Which of 11 crystals that contain aluminium has an effective hole mass of 0.11 mₑ, within 0.01 mₑ? We calculate the effective hole mass with PBE in GPAW 26.7.0, one candidate at a time.

From earlier calculations, each candidate has a known band gap. The table collects them.

| candidate | band gap (eV) |
|---|---|
| AlGa2InAsP3 (Pm) | 0.90 |
| AlCuS2 (I-42d) | 1.62 |
| Al2GaB3As6 (Cm) | 0.32 |
| Zn2AlCuSe4 (I-42m) | 0.82 |
| Al2Ga2SbAs3 (Fmm2) | 0.57 |
| AlGa2AsP2 (I-4m2) | 1.27 |
| AlGa5As6 (P3m1) | 0.32 |
| Al3In3SbAs2P3 (P31m) | 0.31 |
| Al2GaAsP2 (Imm2) | 1.50 |
| AlGaBP3 (P3m1) | 0.96 |
| Al2Ga3AsP4 (Imm2) | 1.46 |

Among crystals that contain aluminium, a larger band gap mostly goes with a larger effective hole mass, according to earlier results. That helps us pick the next candidate.

We begin with AlGa2AsP2 and get 0.20 mₑ. Too high. The next candidate should have a smaller band gap. We choose AlGaBP3, whose band gap is 0.96 eV, and get 0.27 mₑ. The rule of thumb fails for AlGaBP3. Its result is further from the target. Other things matter besides the band gap. We go on. We are above the target. So we look for a smaller band gap. Al2Ga2SbAs3, at 0.57 eV, gives 0.11 mₑ. It meets the target within the tolerance. We have found our crystal.